The mean nearest-neighbour distance of Bi5SbTe7Se2 (P3m1) as a function of biaxial strain in the (0001) plane

At which biaxial strain in the (0001) plane does the mean nearest-neighbour distance of Bi5SbTe7Se2 (P3m1) come to 3.038 Å, within 0.001 Å? We answer this with r2SCAN+D3(BJ) calculations in the unnamed plane-wave code. Runs are available at -0.5, 0, +0.5 and +1 % and at no other setting.

The first run, at 0 %, gives 3.043 Å. The value so far is too high. Since stretching a crystal usually moves its atoms apart, the search moves to −0.5 %, which gives 3.039 Å. The value is close enough to the target, so the search concludes after two runs.